# Searching crystals of four elements for a chosen elastic constant C11

Here the goal is an elastic constant C11 of 191.2 GPa, to within 10.0 GPa, and the candidates are 12 crystals of four elements. Using SevenNet-l3i5 in SevenNet, we calculate them one at a time. The volume per atom of every candidate is known from previous calculations. Here they are:

```
candidate            volume per atom (Å³)
LiAuB2C2 (P-3m1)                     9.97
Al2BSb2As (P3m1)                    24.03
AlGaCu2O4 (P-3m1)                   10.77
Cd2SiSnP4 (I-4)                     23.95
MgScInC (P-6m2)                     18.90
NaLaHf2O6 (P4/mmm)                  13.83
Sr2CaSn3O9 (P4/mmm)                 13.75
La2MnCoGe2 (P-4m2)                  21.20
KLaTi2O6 (Fm-3m)                    12.16
MgZnCd2S4 (P3m1)                    23.90
TaNbW5Mo (R3m)                      16.52
Ba2TiCrO6 (P4/mmm)                  13.06
```

Among crystals of four elements, a larger volume per atom has mostly gone together with a lower elastic constant C11 in earlier results. That helps decide which candidate to try.

Our first calculation, for LiAuB2C2, gives 481.2 GPa. The value lies above the target. A crystal with a larger volume per atom should help, so La2MnCoGe2 (21.20 Å³) is next, giving 103.1 GPa. The last two results, joined by a straight line, reach the target at a volume per atom of about 18.58 Å³. Among the remaining crystals, MgScInC is nearest with 18.90 Å³, giving 107.3 GPa. That falls short of the target, which points to a smaller volume per atom. The choice is TaNbW5Mo, with a volume per atom of 16.52 Å³, and it comes out at 371.0 GPa. Here the search runs out of options. The results and the rule behind the search agree that the volume per atom should lie between 16.52 Å³ and 18.90 Å³, and no candidate we have not yet tried comes within those bounds. For comparison, MgScInC got closest, at 107.3 GPa.